We want the mean nearest-neighbour distance of Al2AsP (R3m) at 2.3901 Å, within 0.0006 Å. Calculations with PBEsol in the unnamed plane-wave code tell us which share of Al replaced by Ga achieves this. The answer has to come from a fixed set of settings, because runs are possible only at 0, 16.7, 66.7, 83.3 and 100 %.

We start with 0 % and obtain 2.3917 Å. Our first choice is the setting at one end of the range, and the result is too high. Only one side is left to search. We continue with 66.7 %, which gives 2.3832 Å. If we draw a straight line through the last two results, it hits the target near 13 %. At 16.7 %, the nearest setting, we obtain 2.3900 Å. This hits the target. The answer is 16.7 %, with 2.3900 Å.

All runs from the steps above appear below, listed in the order we made them.

| share replaced (%) | mean nearest-neighbour distance (Å) |
|---|---|
| 0 | 2.3917 |
| 66.7 | 2.3832 |
| 16.7 | 2.3900 |